Using PBEsol in VASP 6.6.1, we look for the share of Si replaced by Sn at which the maximum zone-centre vibration frequency of SiC (zinc blende) comes to 633.5 cm⁻¹, with a tolerance of 9.0 cm⁻¹. For this question, the available settings are 0, 25, 50, 75 and 100 %, and we cannot compute any values in between.

At 50 %, our first run yields 711.4 cm⁻¹. This is too high, and one run does not show which way to move, so we make a second run at 100 %. It gives 629.9 cm⁻¹. This lies within the tolerance of the target, so the search ends after two runs.